### Locating a target longitudinal speed of sound among crystals that contain molybdenum

To identify which of 8 crystals that contain molybdenum reaches a longitudinal speed of sound of 7.7 km/s, within 0.1 km/s, the candidates are calculated in turn with MACE-MPA-0 in MACE. Values of the volume per atom, obtained in earlier calculations, are given for each candidate in the following table.

```
candidate   structure  volume per atom (Å³)
TaCo4Mo         P-6m2                  12.5
TiAl3Co3Mo       R-3m                  13.2
WMo4C5           Amm2                  10.3
Pd4Mo            I4/m                  15.3
TiRu2Mo        P4/mmm                  14.5
Ni2MoSi3          R3m                  13.9
MoC           WC type                  10.3
AgMo             Cmmm                  16.6
```

The choice is guided by earlier results for crystals that contain molybdenum, in which those with a larger volume per atom mostly have a lower longitudinal speed of sound.

TaCo4Mo is calculated first and yields 5.4 km/s. The result falls short of the target, and a candidate with a smaller volume per atom is therefore chosen, namely WMo4C5 (10.3 Å³). It yields 7.8 km/s. This crystal matches the target of 7.7 km/s, and the search is stopped.